Calculations with PBEsol in VASP were used to determine the pressure at which CsYO2 (P6_3/mmc) attains a density of 6.07 g/cm³, within 0.02 g/cm³. Within this study, runs can be made at 0, 1.5, 3, 4.5 and 6 GPa and at no other setting.

Our initial setting of 0 GPa gives 5.87 g/cm³. At this stage the result was too low. It is known that pressure raises the density, so 1.5 GPa was chosen next, giving 5.97 g/cm³.

A straight line through the last two runs reaches the target at about 3.0 GPa. The nearest available setting, 3 GPa, gives 6.06 g/cm³. Since this result is within the tolerance, no further runs were needed. In total, the search took three runs.